Calculations with MACE-MPA-0 in MACE 0.3.16 are used to identify the pressure that brings the lattice parameter a of Al5BN6 (P3m1) to 3.011 Å, within 0.002 Å. Results can be obtained at 0, 2.5, 5, 7.5 and 10 GPa, and at no other settings.

The first run, at 0 GPa, gives 3.056 Å. The result so far is too high. The relation that pressure usually shortens the lattice parameters determines the side on which the search continues, and the calculation at 2.5 GPa yields 3.044 Å. A straight line fitted to the last two values meets the target at approximately 9.4 GPa. The run at 10 GPa, the setting closest to this estimate, returns 3.010 Å. This value lies within the tolerance, and the search concludes.